For ZrO2 (Pca2_1), which strain along [001] under uniaxial stress gives a band gap of 3.640 eV within 0.005 eV? Calculations with PBEsol in SIESTA decide. All structures were first relaxed with PBE. Runs can be made only at 0, +0.75, +1.5 and +2.25 %.

Run 1 (+0.75 %): 3.676 eV. The result exceeds the target. To find the direction, a second run is made at +2.25 %, giving 3.605 eV. Estimate (straight line, last two runs): +1.51 %. Available setting closest to it: +1.5 %, with 3.643 eV. This is close enough to the target, and the search ends here after three runs.